**TiSn2S6 (single layer): setting the minimum direct gap by biaxial strain in its plane**

At what biaxial strain in its plane does the minimum direct gap of TiSn2S6 (single layer) reach 0.85 eV, within 0.01 eV? Calculations with PBE in FLEUR answer this. Structure relaxation was done separately, with PBEsol. Each run must use one of the listed settings. These are -1.5, -0.75, 0, +0.75 and +1.5 %.

At +0.75 %, the first run gives 0.98 eV. Above target. To learn which way to move, a second run is made at +1.5 %. It gives 0.99 eV. The change went the wrong way. So the next run is at 0 %. The result is 0.95 eV. That step went the right way, but not far enough. So -0.75 %, further on, comes next. It gives 0.91 eV. By a straight line through the last two points, the target lies at about -1.88 %. The run at -1.5 %, the nearest setting, gives 0.85 eV. Close enough. The target of 0.85 eV is reached, and the search ends after five runs.